To identify the biaxial strain in the (10-10) plane giving a maximum zone-centre phonon frequency without LO shift of 320.01 cm⁻¹ (tolerance 3.00 cm⁻¹) for NiAs (NiAs type), we performed PBEsol calculations in VASP at several settings. Runs are available at -1.5, 0, +1.5 and +3 % and at no other settings.

A calculation at 0 % gives a value of 298.25 cm⁻¹.

The value is too low. A further run at -1.5 % was needed to determine the direction of the trend, and gives 319.50 cm⁻¹.

As this falls within the tolerance, the search stops, having taken two runs in total.